Among 13 crystals of four elements, which one reaches an effective electron mass of 0.51 mₑ, within 0.02 mₑ? We calculate the effective electron mass with r2SCAN in VASP 6.6.1, candidate by candidate.

The band gap of every candidate is known from earlier calculations. Here they are.

```
candidate,band gap (eV)
YScIn4N6 (Cm),1.7
Sc4AlIn2N7 (I4mm),0.5
BaGeH2O4 (I-42d),4.9
Sr3Zr2HfO9 (Cmmm),4.0
ZnCdRh4O8 (F-43m),1.2
KTlPb2I6 (Amm2),2.7
Rb2TaNbO6 (Pmm2),2.7
Si2GeCO8 (C2),5.4
YSc2GaN4 (R-3m),0.9
LaLuIn2O6 (I-42m),2.9
AlGa3Sb2As2 (Pmm2),0.6
Ga3InTl4Se8 (P-42m),0.9
RbAlC2O6 (R-3),5.3
```

We know something from earlier results. In crystals of four elements, the effective electron mass is mostly larger when the band gap is larger. The search uses this.

1. We start with Sc4AlIn2N7. The result is 0.29 mₑ.
2. Too low. The next choice is YScIn4N6, whose band gap is larger, at 1.7 eV. Its result is 0.34 mₑ.
3. Below the target, so we move to a larger band gap. KTlPb2I6 (2.7 eV) yields 0.43 mₑ.
4. Drawing a straight line through the last two results gives about 3.6 eV for the band gap. Of those left, Sr3Zr2HfO9 (4.0 eV) is nearest: 0.51 mₑ.

This is the crystal we wanted. No further candidates are needed.